A search among crystals of space group P2/m that contain nitrogen for a given effective hole mass

Which of 10 crystals of space group P2/m that contain nitrogen has an effective hole mass of 0.429 mₑ, within 0.020 mₑ? The effective hole mass is calculated for one candidate at a time with r2SCAN in VASP 6.6.1. The candidates and their band gaps from earlier calculations are listed in the table.

| candidate | band gap (eV) |
|---|---|
| Y3Sc2InN6 | 1.0 |
| Al5InN6 | 4.2 |
| YSc4GaN6 | 0.7 |
| LuScIn2N4 | 2.1 |
| ScInN2 | 2.0 |
| YAl5N6 | 2.4 |
| YScAlInN4 | 1.9 |
| YScAl2N4 | 1.0 |
| YAl2InN4 | 2.0 |
| YSc5N6 | 0.4 |

Earlier results on crystals of space group P2/m that contain nitrogen give a trend. Where the band gap is larger, the effective hole mass is mostly larger. The choice of candidate follows it.

1. YAl2InN4 goes first and gives 0.601 mₑ.
2. That is too high. The next candidate has a smaller band gap. It is Y3Sc2InN6, at 1.0 eV, and it gives 0.432 mₑ.

This crystal is the one sought. No further candidates need checking.